Matching a required density within a set of crystals of three elements

The search covers 8 crystals of three elements and stops at one whose density is 4.537 g/cm³, within 0.100 g/cm³. Calculations use rev-vdW-DF2 in VASP, one candidate per run.

The known mean atomic mass of the candidates is as follows.

\begin{tabular}{lrr}
\hline
candidate & structure & mean atomic mass (u) \\
\hline
B3SbN4 & Pmm2 & 26.28 \\
Cd6SeS5 & P-4m2 & 76.14 \\
Ge2Sb2S5 & P-3m1 & 61.01 \\
TaW3Si5 & Cm & 96.99 \\
SrMgI4 & R-3m & 103.25 \\
As2Te2Se & R-3m & 96.80 \\
Hf4SeS7 & P3m1 & 84.78 \\
Bi6Te7Se2 & C2/m & 153.67 \\
\hline
\end{tabular}

Earlier results for crystals of three elements show that those with a higher mean atomic mass mostly have a higher density. The search uses this to choose the next candidate.

The first candidate is As2Te2Se, with a density of 6.051 g/cm³. The result is too high, so the next candidate has a lower mean atomic mass: Cd6SeS5, with 76.14 u. It gives 4.845 g/cm³. The linear estimate from the last two results is a mean atomic mass of about 70.86 u. The closest remaining candidate is Ge2Sb2S5, with 61.01 u. It gives 4.533 g/cm³. With this value inside the tolerance, the crystal is the one sought, and the workflow finishes after three runs.